## Finding the biaxial strain in the (0001) plane that gives VMnB2O6 (R-3) a target strain normal to the plane

The target here is a strain normal to the plane of -1.51 % for VMnB2O6 (R-3), accepted within 0.20 %. Runs at different values of the biaxial strain in the (0001) plane are calculated with SevenNet-l3i5 in SevenNet until one meets it. Calculations are possible at -1.6, -0.8, +0.8 and +1.6 %. Settings in between these values are not covered.

Starting at +0.8 %, the calculation returns -0.75 %.
Because a crystal that is stretched in a plane usually gets thinner across it, and the value so far is too high, the workflow moves to +1.6 %. This run gives -1.48 %.
This result is within the tolerance, so the search ends here.